Out of 15 crystals with the zinc-blende structure, which one has a density of 3.42 g/cm³ (within 0.20 g/cm³)? To find out, we calculated the density for the candidates one after the other, using MS2 in VASP 6.6.1. To guide the search, the table shows the known mean atomic mass of each candidate.

```
candidate  mean atomic mass (u)
AlN                          20
GePb                        140
TiGe                         60
InN                          64
InAs                         95
ScAs                         60
HfC                          95
BP                           21
ZrC                          52
VN                           32
InSb                        118
SiGe                         50
NbC                          52
GeSn                         96
InP                          73
```

Earlier results for crystals with the zinc-blende structure show that those with a higher mean atomic mass mostly have a higher density. We used this to guide which candidate to try.

We started with InP, which gives 4.70 g/cm³. This is too high, so next we tried a crystal with a lower mean atomic mass: SiGe, whose mean atomic mass is 50 u. It gives 3.90 g/cm³. The linear estimate from the last two results is a mean atomic mass of about 36 u. We chose VN, the nearest of those left at 32 u, and got 4.99 g/cm³. With VN the value moved the wrong way, even though the rule of thumb said otherwise. The mean atomic mass alone does not settle it, so we went on. Since the value is too high, the search moves to a lower mean atomic mass. The next candidate is AlN, with 20 u. It gives 3.28 g/cm³. This crystal fits the target of 3.42 g/cm³, and the search ends after four runs.